The band gap is calculated with rSCAN in Quantum ESPRESSO for one candidate at a time, until one of 9 crystals with the rock-salt structure gives 1.140 eV within 0.200 eV. All structures had been relaxed with r2SCAN before the values were calculated.

For each candidate, the known mean atomic mass is given in the following table.

```
candidate,mean atomic mass (u)
SrO,51.8
PtS,113.6
KF,29.0
LiF,13.0
AgBr,93.9
CsCl,84.2
KBr,59.5
CaO,28.0
MgO,20.2
```

Among crystals with the rock-salt structure, a higher mean atomic mass has mostly been found together with a smaller band gap in earlier calculations, and the search is guided accordingly. For KBr, the first candidate, the band gap comes out as 4.875 eV. Too high. A higher mean atomic mass is chosen next, that of PtS (113.6 u), which yields 0.000 eV. A straight line through the last two results puts the target at a mean atomic mass of about 100.9 u. AgBr comes nearest among those left (93.9 u) and gives 1.167 eV. This matches 1.140 eV within the tolerance, so the search is concluded with this crystal.